This section looks for a maximum zone-centre phonon frequency without LO shift of 259.88 cm⁻¹ among 12 crystals that contain tin, with a tolerance of 20.00 cm⁻¹. Calculations use PET-MAD-S 1.6 in UPET and are done one by one. The following table gives the mean nearest-neighbour distance of every candidate. The values come from earlier calculations.

| candidate | structure | mean nearest-neighbour distance (Å) |
|---|---|---|
| Ag2SiSn | Pmn2_1 | 2.693 |
| Si12Ge3Sn | Cm | 2.376 |
| Si6SnPb9 | P3m1 | 2.728 |
| Sn2Bi2Te5 | Cm | 3.021 |
| Si5Ge5Sn2C2 | R3m | 2.254 |
| Al3Pd4Sn | R3 | 2.597 |
| In7Sn | P-6m2 | 3.298 |
| Si3Ge4Sn | P-4m2 | 2.442 |
| Li6AlSn5 | P3m1 | 2.884 |
| BeAg2SnS4 | I-42m | 2.276 |
| CdSnTeSe | P3m1 | 2.789 |
| SiSn2Pb5 | P3m1 | 2.823 |

Earlier data on crystals that contain tin show a trend. A larger mean nearest-neighbour distance mostly comes with a lower maximum zone-centre phonon frequency without LO shift.

In7Sn is calculated first. The maximum zone-centre phonon frequency without LO shift is 111.72 cm⁻¹.

This is too low. A crystal with a smaller mean nearest-neighbour distance is next: Sn2Bi2Te5, with 3.021 Å. It gives 125.17 cm⁻¹.

To bring the value up, a crystal with a smaller mean nearest-neighbour distance is chosen. This is CdSnTeSe (2.789 Å), which gives 152.40 cm⁻¹.

Too low. Next is Al3Pd4Sn, whose mean nearest-neighbour distance is smaller at 2.597 Å. The result is 301.94 cm⁻¹.

Linear estimate: a mean nearest-neighbour distance of about 2.651 Å. Nearest candidate left: Ag2SiSn, with 2.693 Å. Result: 257.74 cm⁻¹.

This crystal matches the target. No further candidates are needed.